Using PBE in GPAW, I search for the pressure that gives CrAgSeS (R3m) a density of 6.068 g/cm³, with a tolerance of 0.020 g/cm³. Only the following settings can be used for a run: 0, 1.5, 3 and 6 GPa.

The first run, at 0 GPa, gives 5.642 g/cm³. So far the result has been too low. Pressure raises the density, which is why I chose 3 GPa for the next run. The result was 5.867 g/cm³. The straight line through the last two results crosses the target at about 5.7 GPa. At the nearest setting, 6 GPa, I get 6.069 g/cm³. The value is within the tolerance, which completes the search in three runs.